Our question is this: which strain along [111] under uniaxial stress brings the volume per atom of SiC (zinc blende) to 10.66 Å³, to within 0.03 Å³? To find out, we run calculations with revPBE in Quantum ESPRESSO. We can only run the calculations at the following settings: -3, -1.5, 0, +1.5 and +3 %. Values in between are not available.

We start at 0 % and get 10.53 Å³. Our result is too low, so we need to move the setting. We know that stretching a crystal usually gives it more volume. That points us to +3 %, which gives 10.80 Å³. A linear estimate based on the last two runs points to about +1.4 %. At +1.5 %, the nearest available setting, the result is 10.66 Å³. We have hit the target of 10.66 Å³ closely enough, so no more runs are needed. In total the search took three runs.